### Matching a target transverse speed of sound within a set of crystals that contain oxygen

Calculations with LDA in SIESTA, performed for one candidate at a time, were used to find which of 13 crystals that contain oxygen has a transverse speed of sound of 4.8 km/s, within 0.1 km/s.

The mean atomic mass of each candidate is already known and listed below.

\begin{tabular}{lr}
\hline
candidate & mean atomic mass (u) \\
\hline
BSbO4 (I4\_1/amd) & 32.8 \\
TiO2 (Fd-3m) & 26.6 \\
ZrGeO4 (Cmmm) & 38.0 \\
ZrO2 (I4\_1/amd) & 41.1 \\
MgBe3O4 (Pm) & 14.4 \\
LiCu3O2 (R-3m) & 38.3 \\
Cd2SO (P4/mmm) & 68.2 \\
NbPbO3 (cubic perovskite) & 69.6 \\
PbTiO3 (cubic perovskite) & 60.6 \\
BaSrW2O8 (I-4) & 60.1 \\
ZnO (wurtzite) & 40.7 \\
ScNbO4 (Cmmm) & 33.6 \\
Mg2SiGeO6 (C2/m) & 24.5 \\
\hline
\end{tabular}

Guided by earlier results for crystals that contain oxygen, candidates were chosen on the basis that a higher mean atomic mass mostly goes with a lower transverse speed of sound among them. We began with ScNbO4, whose transverse speed of sound comes out as 4.4 km/s. Next, TiO2 was chosen for its lower mean atomic mass of 26.6 u, since the previous value was too low. It yields 3.0 km/s. Moving away from the target, the result of TiO2 shows that the mean atomic mass is not the only relevant factor. We continued with further candidates. With the value below the target, we turned to MgBe3O4, whose mean atomic mass is lower at 14.4 u, giving 5.4 km/s. With the value above the target, we turned to Mg2SiGeO6, whose mean atomic mass is higher at 24.5 u, giving 4.8 km/s. With this result within the tolerance, the crystal meets the target of 4.8 km/s, and no further candidates were examined.